A density of 8.238 g/cm³, within 0.300 g/cm³, is looked for among 14 crystals of space group I4_1/a that contain oxygen. Candidates are calculated singly with MACE-MPA-0 in MACE.

The candidates are listed with their known mean atomic mass.

```
candidate  mean atomic mass (u)
TaAlO4                    45.32
ScVO4                     26.65
KTcO4                     33.35
NbBiO4                    60.98
AgTcO4                    44.81
ZnAu2O4                   74.76
HfTiO4                    48.39
HfTaO4                    70.57
TaBiO4                    75.65
HfGeO4                    52.52
CeAsO4                    46.51
BaMoO4                    49.55
Au2PbO4                   95.02
SrAu2O4                   77.94
```

Previous calculations on crystals of space group I4_1/a that contain oxygen mostly show a higher density for those with a higher mean atomic mass. The search was guided accordingly.

First, HfTiO4 is tried, giving 7.394 g/cm³.

With the result below the target, HfGeO4 is calculated next, as its mean atomic mass of 52.52 u is higher. This yields 8.265 g/cm³.

The search is complete at this point. The crystal sought is this one, found after two runs.